## Tuning the minimum direct gap of HfTiPb2O6 (Fm-3m) through the strain along [111] under uniaxial stress

For HfTiPb2O6 (Fm-3m), the goal is a minimum direct gap of 2.455 eV, with a tolerance of 0.008 eV. The setting to vary is the strain along [111] under uniaxial stress, and each run is a PBE calculation in CP2K. These calculations start from structures that had already been relaxed with PBEsol. The available runs cover 0, +1.5, +3 and +4.5 % and nothing in between.

The search opens at 0 %, where the result is 2.485 eV. An extreme setting was tried first, and the result was too high. The settings on the far side of it do not exist, so the search turns to +3 %. This run gives 2.396 eV. The last two results, joined by a straight line, suggest about +1.0 %. At +1.5 %, the nearest setting on offer, the value is 2.450 eV. This lies close enough to the target to end the search.

Listed below, in order of execution, are the runs that the text has just walked through.

```
strain (%)  minimum direct gap (eV)
0                             2.485
3                             2.396
1.5                           2.450
```